For Bi2Te2Se (single layer), which biaxial strain in its plane gives a band gap of 0.762 eV, within 0.007 eV? I find out by running PBE+rVV10L calculations in VASP 6.6.1. I can only run the calculations at -0.75, 0, +0.75 and +1.5 %, so the answer must be picked from these settings.

I start at 0 % and get 0.870 eV. The value is above the target. With a single run I cannot tell the direction, so I try -0.75 % next and get 0.902 eV. The last step went the wrong way, so I try +0.75 %, on the other side. This gives 0.835 eV. That step was in the right direction, though too small. At +1.5 %, further along, I get 0.759 eV. This meets the target of 0.762 eV within the tolerance, and the search stops. Exactly 0.762 eV would lie at about +1.470 %, interpolating between the runs.